### Tuning the band gap of Ta3NbO10 (Amm2) by strain along [100] under uniaxial stress

Target: band gap of Ta3NbO10 (Amm2) equal to 2.716 eV, within 0.007 eV. The strain along [100] under uniaxial stress needed is found from PBE calculations in CP2K. The crystal structures had been relaxed beforehand with PBEsol. Calculations can be carried out at 0, +0.5, +1 and +1.5 % and at no other settings.

Run 1, at 0 %: 2.735 eV. With the first value too high and the first setting already at the edge of the range, all remaining candidates lie on one side. The run at +0.5 % followed, giving 2.701 eV. No setting meets the tolerance. The target of 2.716 eV lies between the results for 0 % and +0.5 %, which are neighbouring settings, but neither result is close enough. The closest is +0.5 %, with 2.701 eV. A straight line between the two results reaches the target at about +0.28 %.